Screening crystals that contain nickel by Fermi velocity

Which of these 15 crystals that contain nickel has a Fermi velocity of 5.66 ×10⁵ m/s, within 0.20 ×10⁵ m/s? We find out by running PBE in VASP on one candidate at a time. Here is the volume per atom for each candidate, taken from earlier calculations.

| candidate | volume per atom (Å³) |
|---|---|
| CoNi2Ru (C2/m) | 11.69 |
| Ni2AgSn (Heusler) | 14.84 |
| FeNi2Pt (C2/m) | 12.55 |
| AlNi2W (Heusler) | 12.86 |
| CoNiMo (I4mm) | 12.39 |
| AlInNi2 (P4/mmm) | 13.99 |
| NiRuGe2 (P4/mmm) | 13.56 |
| AlTlNi2 (P4/mmm) | 14.59 |
| AlGaNi2 (P4/mmm) | 12.25 |
| MnCo2Ni (Pmm2) | 11.13 |
| MnCoNi (P3m1) | 11.27 |
| FeNi2Mo (P4/mmm) | 12.31 |
| NiPtTe2 (P-3m1) | 20.44 |
| CoNi2Ru (F-43m) | 11.96 |
| Zn2NiPd (P4/mmm) | 13.29 |

For crystals that contain nickel, earlier results tell us something useful: when the volume per atom is larger, the Fermi velocity is mostly higher too. So we let the volume per atom steer the search. The first candidate is AlNi2W, which gives 3.75 ×10⁵ m/s. That is too low, so we pick a crystal with a larger volume per atom: AlTlNi2, at 14.59 Å³, which gives 6.48 ×10⁵ m/s. A straight line through the last two results aims at a volume per atom near 14.07 Å³. So we run AlInNi2, whose volume per atom of 13.99 Å³ is the closest left, and get 6.95 ×10⁵ m/s. That goes against the rule of thumb: AlInNi2 takes us away from the target. Clearly volume per atom isn't the whole story, so we continue. Since we're above the target, we try Zn2NiPd, with its smaller volume per atom of 13.29 Å³. It gives 5.74 ×10⁵ m/s. That matches what we want, so this crystal is our answer.